The question here is at which pressure the change in volume per atom of TiIr3 (Cu3Au type) reaches −1.8 %, within 0.1 %. I answered it with r2SCAN calculations in the unnamed code. I could run the calculations only at the following settings: 2, 4, 6 and 8 GPa.

The starting point was 2 GPa, where the value came out as −0.6 %.

At the extreme setting used first, the result came out too high. This left settings on one side only, and the following run, at 6 GPa, gave −1.8 %.

The result meets the target of −1.8 % within the tolerance, which ended the search after two runs.